# Selecting one of the crystals of three elements by its mean nearest-neighbour distance

MACE-MPA-0 calculations in MACE are run on 12 crystals of three elements, one at a time, until one shows a mean nearest-neighbour distance of 2.46 Å within 0.03 Å.

Known values of mean atomic mass for all candidates:

| candidate | structure | mean atomic mass (u) |
|---|---|---|
| MnFe4Co2 | Fmm2 | 57 |
| ScAl3N4 | Pm-3m | 23 |
| KInO2 | R-3m | 46 |
| Cu2SnS3 | Cc | 57 |
| GaInSb2 | P-4m2 | 107 |
| Cs4TeSe5 | Cm | 105 |
| MgHg3Te4 | Pm | 142 |
| YZr2Ti | P3m1 | 80 |
| Fe3Co2Ni | Cmmm | 57 |
| CoPdSi4 | I4_1/amd | 46 |
| ZrHf3S8 | Immm | 74 |
| RhIr3O8 | Cmmm | 67 |

Among crystals of three elements, a higher mean atomic mass has mostly gone with a larger mean nearest-neighbour distance in earlier results, and the search uses this.

1. We begin with ScAl3N4. Its mean nearest-neighbour distance comes out as 2.11 Å.
2. Since the value falls short of the target, we pick MnFe4Co2, with a higher mean atomic mass of 57 u. Its result is 2.45 Å.

This crystal is the match, and the search concludes.